At which strain along [001] under uniaxial stress does LiZnPO4 (I-4) have a uniaxial stress of -0.4 GPa, within 0.1 GPa? To find out, we run PET-OMat-S calculations in UPET at several settings. Here the available settings are -2, -1, +1 and +2 %, and results exist for no others.

Starting at +1 %, the result is 0.4 GPa.

As the value we have is too high, we use the fact that more stretching needs more tensile stress to decide where to go next. This points to -1 %, for which the calculation gives -0.4 GPa. This is within the tolerance, so the search ends here after two runs.